## Biaxial strain in the (100) plane as a control on the volume per atom of Sr3CdFe2O6 (C2/m)

At which biaxial strain in the (100) plane does the volume per atom of Sr3CdFe2O6 (C2/m) reach 14.386 Å³, within 0.030 Å³? I answer this question with calculations using PBE in VASP. Calculations are available only at the following settings: -1.6, -0.8, 0, +0.8 and +1.6 %.

A first calculation at 0 % yields 14.537 Å³. It is known that stretching a crystal usually gives it more volume. With the current value too high, this points me towards -0.8 %, where the result is 14.401 Å³. This meets the target of 14.386 Å³ within the tolerance, which concludes the search.